Calculations with PBEsol in VASP are used to find the biaxial strain in its plane at which NbWTe4 (single layer) attains a film height of 3.68 Å, to within 0.01 Å. Runs can be carried out at 0, +1, +2 and +4 %, and at no other setting.

The search begins at 0 %, where the result is 3.84 Å. The value from the first run, made at the end of the available range, is too high. The search accordingly moves to the settings that remain on one side, beginning with +1 %, which gives 3.81 Å. The value moved toward the target without reaching it, and the search continues further at +2 %, which gives 3.77 Å. A linear estimate from the last two results places the target near +4.2 %. The closest setting available, +4 %, yields 3.68 Å. This is within the tolerance, and the search ends after four runs.